Runs with PBEsol in the unnamed plane-wave code are used to find the share of In replaced by Al at which In4SbAsP2 (Pmm2) reaches a bulk modulus of 72.44 GPa. A deviation of up to 0.80 GPa is accepted. The settings available for runs are 0, 25, 50, 75 and 100 %, and no others.

At 0 %, the first run yields 56.41 GPa. The first run at an extreme setting gave a value that was too low. This leaves settings on one side only. We therefore try 50 %. The result is 64.49 GPa. A linear estimate from the last two runs points to about 99 %. We run at 100 %, the closest setting available. The result is 73.00 GPa. This falls within the tolerance of the target value, 72.44 GPa. The search ends after three runs.